The task is to tune the biaxial strain in the (001) plane for GaInP2 (P-4m2) until its mean nearest-neighbour distance is 2.437 Å, give or take 0.002 Å. Each run is a PBEsol calculation in VASP. The available settings are -2.4, -1.2, 0, +1.2 and +2.4 %. No other values can be run.

Starting at 0 % gives 2.417 Å. We try +2.4 % next, because the value is too low and stretching a crystal usually moves its atoms apart. The run gives 2.438 Å. That is close enough to 2.437 Å. We stop here. To hit 2.437 Å exactly, the setting would be about +2.29 %. This is an interpolation between the runs.